### Which of the crystals of three elements reaches the target mean nearest-neighbour distance

We ask which of 12 crystals of three elements has a mean nearest-neighbour distance of 2.651 Å, within 0.020 Å, and calculate the mean nearest-neighbour distance one candidate at a time with MS0 in VASP.

Each candidate comes with a known mean atomic mass, listed below.

\begin{tabular}{lrr}
\hline
candidate & structure & mean atomic mass (u) \\
\hline
MgSc3O & Pm-3m & 35 \\
HfInAu & half-Heusler & 163 \\
V6CoRh & Pm-3 & 58 \\
ZrInAu & half-Heusler & 134 \\
Si5Sn2Pb & Cmm2 & 73 \\
Hf4CN3 & Cmmm & 96 \\
TiIrAs & half-Heusler & 105 \\
TiInAu & half-Heusler & 120 \\
ZrIrAs & half-Heusler & 119 \\
Zr2N2O & I4/mmm & 45 \\
P2SeO2 & I4/mmm & 35 \\
Cd4Se3S & P-43m & 90 \\
\hline
\end{tabular}

The choice follows a trend in earlier results for crystals of three elements: a higher mean atomic mass usually comes with a larger mean nearest-neighbour distance.

1. We begin with Hf4CN3, which gives 2.254 Å.
2. The value falls short, so we move to HfInAu, with a higher mean atomic mass of 163 u. It returns 2.762 Å.
3. A linear estimate from the last two results suggests a mean atomic mass of about 148 u. Among those left, ZrInAu is closest with 134 u. Its result is 2.785 Å.
4. The rule of thumb fails for ZrInAu, whose result moves away from the target, showing that the mean atomic mass does not settle everything. The search proceeds. Since the value lies above the target, we choose a lower mean atomic mass and calculate TiIrAs (105 u), which gives 2.547 Å.
5. A linear estimate from the last two results suggests a mean atomic mass of about 118 u. Among those left, ZrIrAs is nearest, at 119 u. Its result is 2.638 Å.

This crystal is the one the search looks for, so it ends here.